Matching a required ionisation energy within a set of films with (11-20) faces

Using PBEsol in GPAW, the ionisation energy is calculated for one candidate after another, in order to find which of 10 films with (11-20) faces reaches 5.69 eV within 0.05 eV.

The values of band gap from earlier calculations are collected in the following table.

| candidate | crystal structure | film | band gap (eV) |
|---|---|---|---|
| AlInSbAs(11-20) | R3m | 8.6 Å | 0.87 |
| Hg2SeS(11-20) | P3m1 | 6.4 Å | 1.23 |
| Si3Ge(11-20) | R3m | 9.7 Å, H-capped | 0.93 |
| Y2ScAlO6(11-20) | R-3 | 8.2 Å | 3.70 |
| MgO(11-20) | wurtzite | 9.9 Å | 3.15 |
| Cd3TeSeS(11-20) | P3m1 | 8.7 Å | 1.38 |
| LiInTe2(11-20) | P3m1 | 4.5 Å | 2.13 |
| NaAgBrCl(11-20) | R3m | 4.1 Å | 2.69 |
| CsBiF6(11-20) | R-3 | 12.0 Å | 3.25 |
| CdS(11-20) | wurtzite | 4.1 Å | 2.33 |

Among films with (11-20) faces, a larger band gap has in earlier results mostly gone with a higher ionisation energy, and the search is guided accordingly.

1. For Y2ScAlO6(11-20), the first candidate, the calculation gives 6.09 eV.
2. Since the value is too high, a candidate with a smaller band gap is chosen, namely CsBiF6(11-20) (3.25 eV). The calculation gives 9.56 eV.
3. Against the rule of thumb, the result for CsBiF6(11-20) lies further from the target. Evidently the band gap does not account for everything, and the search goes on. To lower the result, the search moves to a smaller band gap: AlInSbAs(11-20), with 0.87 eV, gives 4.95 eV.
4. The last two results suggest, by a linear estimate, a band gap of about 1.25 eV. Hg2SeS(11-20) is closest among those left, at 1.23 eV. It yields 5.68 eV.

The search is thus complete: this crystal meets the requirement within the tolerance.